**Finding the biaxial strain in the (001) plane that gives ScAl2GaN4 (P-42m) a desired minimum direct gap**

For ScAl2GaN4 (P-42m), the biaxial strain in the (001) plane is sought at which its minimum direct gap comes to 3.273 eV, within 0.010 eV, by means of PBEsol calculations performed with FLEUR MaX-R8.1. Calculations are available only at -1.6, -0.8, 0, +0.8 and +1.6 %, so the answer can be given only in terms of these settings.

The search begins at -0.8 %, where the calculation yields 3.412 eV. Since the result is too high and the direction of change is not yet known, a second run is carried out at 0 %, which yields 3.342 eV. A straight line through the last two runs reaches the target at about +0.79 %. The nearest available setting is +0.8 %, which gives 3.275 eV. Since this agrees with the target of 3.273 eV within the tolerance, no further runs are needed.